Aim: find which of 12 crystals that contain molybdenum has a longitudinal speed of sound of 5.03 km/s, within 0.07 km/s. The longitudinal speed of sound is calculated with PET-MAD-S 1.6 in UPET, one candidate at a time.

Table: volume per atom for each candidate, from earlier calculations.

| candidate | volume per atom (Å³) |
|---|---|
| Na2TiMoO6 (P4/mmm) | 11.46 |
| PtIrMo6 (P-4m2) | 15.40 |
| Pt2WMo (Pm) | 15.29 |
| RuMoGe (P-6m2) | 14.56 |
| AlGaMo6 (Pm-3) | 15.15 |
| NbPtMo2 (P4_2/mmc) | 16.08 |
| AlPtMo6 (P-4m2) | 15.34 |
| NbMo (CsCl type) | 16.85 |
| VMoGe4 (Cmme) | 14.67 |
| W2MoSi5Ge (I4mm) | 13.59 |
| HfMoC (P3m1) | 13.91 |
| TaWMo4 (Cmmm) | 16.13 |

Earlier data on crystals that contain molybdenum: volume per atom and longitudinal speed of sound mostly move in opposite directions. So a larger volume per atom points to a lower longitudinal speed of sound. This guides the selection.

The search starts with RuMoGe. Result: 5.49 km/s. This is too high. The next choice is AlGaMo6, whose volume per atom is larger, at 15.15 Å³. It gives 6.09 km/s. The result for AlGaMo6 moved away from the target. This goes against the rule of thumb. So the volume per atom is not all that counts. The search goes on. To lower the result, we selected a crystal with a larger volume per atom: NbMo, at 16.85 Å³. Its calculation yields 4.99 km/s. This is the crystal we were looking for. No further candidate is needed.